Among 11 single layers, the question is which has an electron affinity of 4.119 eV, within 0.080 eV. To answer it, candidates are calculated in turn with PBE+D3(BJ) in GPAW 26.7.0. Values of the band gap for all candidates, known from earlier calculations, are given here.

```
candidate,band gap (eV)
MgZnI4,2.09
GaTeCl,2.31
Pt3SnS8,1.32
HfNCl,2.17
ZrHf3Se8,0.45
Hf2SeS3,0.83
Ta2Mo2O11,2.72
In8Te2Se5S,1.52
CaMg2I6,3.65
CaZnCl4,4.22
HfSn3S8,0.82
```

To choose among the candidates, we use what earlier results for single layers show: a larger band gap mostly comes with a smaller electron affinity.

1. The first candidate is In8Te2Se5S, with an electron affinity of 4.306 eV.
2. The value is too high. A larger band gap should help, so HfNCl (2.17 eV) is next. Its result is 3.987 eV.
3. The last two points, on a straight line, reach the target at a band gap near 1.90 eV. The nearest candidate still untried is MgZnI4 (2.09 eV), which gives 4.117 eV.

The result for MgZnI4, 4.117 eV, meets the target. In total the search needed three runs.